Which of 12 films that contain zirconium has an electron affinity of 4.7 eV, within 0.1 eV? We calculate the electron affinity one candidate at a time with PBE in VASP 6.6.1.

Earlier calculations already provide the band gap for every candidate, listed here.

| candidate | crystal structure | film | band gap (eV) |
|---|---|---|---|
| ZrWN2O2(010) | Pc | 15.3 Å | 1.71 |
| ZrHfTi2O8(010) | Imm2 | 10.1 Å | 1.76 |
| ZrHf2TiO8(010) | Cmm2 | 10.2 Å | 1.46 |
| Sr2ZrSnO6(100) | I4/m | 8.7 Å | 2.52 |
| BaZrS3(001) | Pnma | 10.6 Å | 1.01 |
| Zr3Hf2O10(100) | – | 9 Å, Hf at the surface | 3.12 |
| Na4ZrCO6(100) | C2 | 4.7 Å | 2.43 |
| ZrGeTe4(110) | Cmc2_1 | 3.8 Å | 1.20 |
| ZrHf3O8(010) | Immm | 6.9 Å | 3.98 |
| Zr2Rh2BiSb(11-20) | R3m | 4.5 Å | 0.31 |
| ZrHfO4(010) | – | 10 Å, O at the surface | 3.37 |
| ZrSiO4(001) | I4_1/a | 13.3 Å | 3.99 |

Candidates are chosen using a trend seen in earlier results for films that contain zirconium. Those with a larger band gap mostly show a smaller electron affinity. The first result, for Na4ZrCO6(100), is 1.7 eV. The result falls short of the target. We move to a smaller band gap and take BaZrS3(001) (1.01 eV), which yields 4.7 eV. This crystal falls within the tolerance and is therefore the match. The search took two runs.